## Finding the biaxial strain in the (0001) plane at which HfSeS (P3m1) reaches a target band gap

For HfSeS (P3m1), the biaxial strain in the (0001) plane is varied until the band gap comes to 0.151 eV, within 0.030 eV. The calculations use PBE+D3(BJ) in VASP. The choice of setting is restricted to -3.6, -2.4, -1.2 and 0 %.

The search begins at 0 %, which gives 0.540 eV. The value from the first run, taken at a range limit, exceeds the target. The search continues on the one open side with -1.2 %, which gives 0.351 eV.

From the last two runs, a linear estimate gives roughly -2.5 %. The closest setting that can be used is -2.4 %. It yields 0.150 eV. This is within the tolerance, and the search ends after three runs.